For Ni3PtGe4 (Pm), the question is which biaxial strain in the (100) plane brings the volume per atom to 14.461 Å³ within 0.010 Å³. Calculations with PBE in the unnamed plane-wave code were used to find out. For this part of the report, the only settings that could be modelled were -1, -0.5, 0, +0.5 and +1 %.

A first run was made at +0.5 %, and the result is 14.628 Å³. It is known that stretching a crystal usually gives it more volume. As the result up to this point was too high, this pointed towards 0 %, which gave 14.556 Å³.

A linear estimate from the last two runs puts the target at roughly −0.66 %, so the next run was at −0.5 %, the closest setting available. It gives 14.486 Å³. Since the last step did not go far enough, the next run was at −1 %, further on. The result is 14.422 Å³. None of the available settings met the tolerance. The target, 14.461 Å³, lies between the results for −1 % and −0.5 %, two neighbouring settings, and −0.5 % comes closest with 14.486 Å³. Drawing a straight line between the two results gives an estimate of about −0.70 % for the target.